For Ge (P6_3/mmc), we look for the biaxial strain in the (0001) plane that gives a strain normal to the plane of −0.786 % (within 0.090 %). Calculations with PET-OMAD-S in UPET will tell us. Keep in mind that we cannot pick any setting we like. Runs exist for -2, -1, +1 and +2 % and nothing else.

We start at +1 %. The result is −0.398 %.

Physics tells us that a crystal that is stretched in a plane usually gets thinner across it. The value is too high, so we step to +2 %. The result is −0.765 %. The result lies within the tolerance. The search is over after two runs.